A lattice parameter c of 5.08 Å, to within 0.02 Å, is sought among 9 crystals of space group Pmm2 that contain silver. Each candidate in turn is calculated with vdW-DF-C09 in SIESTA 5.4.2.

The search is guided by the mean atomic mass, known for all candidates and given below.

```
candidate   mean atomic mass (u)
In2CuAg4Pd                   104
HfAg5Sn2                     119
In2CuAg4Au                   115
Cu3Ag3Sn2                     94
In2NiCuAg4                    98
NbAg5Sn2                     109
TiAlAg6                       90
Co2NiAg                       71
ZrAg5Sn2                     108
```

Among crystals of space group Pmm2 that contain silver, a higher mean atomic mass has mostly gone with a larger lattice parameter c in earlier results, and the choice of candidates is guided by this.

Beginning with In2CuAg4Pd, the result is 5.13 Å.

The value is too high. A crystal with a lower mean atomic mass is taken next, In2NiCuAg4 (98 u), and gives 5.09 Å.

Being within the tolerance, this crystal satisfies the search, and no further candidates are examined.